## Bulk modulus across crystals of space group I-4m2 that contain antimony: search for a target value

Goal: a bulk modulus of 55 GPa (tolerance 1 GPa) among 8 crystals of space group I-4m2 that contain antimony. Method: PET-OMAD-S in UPET, one candidate per run. From earlier calculations I already have the mean nearest-neighbour distance for every candidate, as shown in the following table.

```
candidate     mean nearest-neighbour distance (Å)
AlIn2Sb2As                                   2.66
AlGa2SbAs2                                   2.50
AlIn2Sb2P                                    2.62
Al3Ga2In2Sb7                                 2.68
Al2GaSb3                                     2.66
AlIn2Sb2N                                    2.44
In5Sb3As2                                    2.73
In2BSb3                                      2.59
```

Earlier results for crystals of space group I-4m2 that contain antimony show that those with a larger mean nearest-neighbour distance mostly have a lower bulk modulus. I use this to guide the choice.

I began with Al2GaSb3, whose bulk modulus I calculated as 48 GPa. To bring the value up, I picked In2BSb3, with a smaller mean nearest-neighbour distance (2.59 Å), and got 55 GPa. This crystal is the one I was looking for.